**Finding a crystal among crystals of space group C2/m that has the wanted minimum direct gap**

This entry follows a search through 9 crystals of space group C2/m for a minimum direct gap of 0.66 eV, within 0.10 eV. Each candidate is calculated in turn with TPSS, using VASP 6.6.1. All geometries were relaxed with PBE+D3(BJ) first, and the values here were calculated on those. The table below gives the known mean atomic mass of each candidate.

| candidate | mean atomic mass (u) |
|---|---|
| ZrHf2S6 | 71 |
| AlCl3 | 33 |
| InSbS3 | 67 |
| WSeS | 98 |
| BiSbS3 | 85 |
| SnSeS | 77 |
| Mg2SnBr6 | 72 |
| CdPTe3 | 105 |
| WMoS4 | 68 |

The choice is guided by earlier results for crystals of space group C2/m, where the minimum direct gap is mostly smaller when the mean atomic mass is higher.

First up is AlCl3. Its minimum direct gap comes out at 5.52 eV. Since that is too high, we pick WSeS, whose mean atomic mass is higher at 98 u. Its result is 1.41 eV. That is too high, so next comes a crystal with a higher mean atomic mass: CdPTe3, at 105 u. It gives 0.62 eV. That matches the target of 0.66 eV, so the search ends here.